**Screening sheets that contain bismuth by effective electron mass**

Our search covers 11 sheets that contain bismuth. The target is an effective electron mass of 0.583 mₑ with a tolerance of 0.009 mₑ. Each step is one calculation with PBE+D3(BJ) in GPAW 26.7.0.

Earlier calculations provide a useful starting point. The table lists the band gap of every candidate.

\begin{tabular}{lrr}
\hline
candidate & form & band gap (eV) \\
\hline
BiSb3Te2Se4 & single layer & 0.9 \\
Bi2TeSe2 & 3 layers & 0.6 \\
BiSb3Te4Se2 & 2 layers & 0.4 \\
Al2Cu2Bi2S3Cl8 & single layer & 1.4 \\
BiTeCl & 2 layers & 1.1 \\
BiTeI & 2 layers & 1.2 \\
Y2Bi2Te3Se3 & single layer & 1.4 \\
Bi2SeS2 & single layer & 1.0 \\
Bi2Se3 & 2 layers & 0.5 \\
Bi2Te3 & 3 layers & 0.5 \\
Bi2Te2S & 3 layers & 0.4 \\
\hline
\end{tabular}

In earlier results for sheets that contain bismuth, crystals with a larger band gap mostly show a larger effective electron mass. The choice of candidate follows this trend.

We begin with Bi2Se3. Its effective electron mass comes out as 0.104 mₑ. We are below the target, so the next crystal should have a larger band gap. Al2Cu2Bi2S3Cl8 fits, with 1.4 eV, and gives 0.586 mₑ. That value is near enough to the target, and we stop here with this crystal.